### Matching a desired band gap within a set of crystals of 5 elements

This search goes through 11 crystals of 5 elements to find one with a band gap of 6.91 eV within 0.20 eV. The calculations use rSCAN in VASP 6.6.1, one crystal at a time. Structural relaxation had been done separately, with PBEsol, prior to the calculations reported here.

To guide the choice, the table below gives the known mean atomic mass of every candidate.

<table>
<tr><th>candidate</th><th>structure</th><th>mean atomic mass (u)</th></tr>
<tr><td>Rb2Hf2Au2PN3</td><td>Fmm2</td><td>99.5</td></tr>
<tr><td>CaLiSnHO4</td><td>P2_1</td><td>28.8</td></tr>
<tr><td>Ca2Fe2S2OF2</td><td>I4/mmm</td><td>34.4</td></tr>
<tr><td>Cd10Hg2Te10SeS</td><td>P1</td><td>121.3</td></tr>
<tr><td>SrCaTiSnO6</td><td>Pmmm</td><td>39.0</td></tr>
<tr><td>BaSrNiAsO6</td><td>F-43m</td><td>45.5</td></tr>
<tr><td>ZrSnTeSeS2</td><td>Cc</td><td>80.1</td></tr>
<tr><td>KBe2BO3F2</td><td>R-3c</td><td>17.1</td></tr>
<tr><td>AlGa3In2As5P</td><td>Cm</td><td>72.6</td></tr>
<tr><td>CaLiGeHO4</td><td>P2_1</td><td>23.1</td></tr>
<tr><td>KLaSnBiO6</td><td>F-43m</td><td>60.2</td></tr>
</table>

In earlier results for crystals of 5 elements, crystals with a higher mean atomic mass were mostly found to have a smaller band gap. This is taken into account when selecting the next candidate. The first candidate is Rb2Hf2Au2PN3, and its band gap comes out as 0.87 eV. That is below the target, so we choose KBe2BO3F2, whose mean atomic mass of 17.1 u is lower. It gives 6.84 eV. This crystal is the one sought, and the search ends with two runs in total.